At which thickness of a film with (110) faces does the surface energy of AlWAs (I4mm) reach 2.003 J/m², within 0.005 J/m²? Calculations with PBEsol in VASP are used to find out. For this, the options are 4.6, 7, 9.3 and 11.6 Å, with nothing outside that list.

We start at 11.6 Å, which gives 2.015 J/m². Run one used an extreme setting, and its value was too high. That leaves settings on one side only, and 7 Å comes next, giving 1.975 J/m². The results at 7 Å and 11.6 Å bracket the target. A run at 9.3 Å, between them, gives 2.002 J/m². That is within tolerance of the target, so the search stops here after three runs.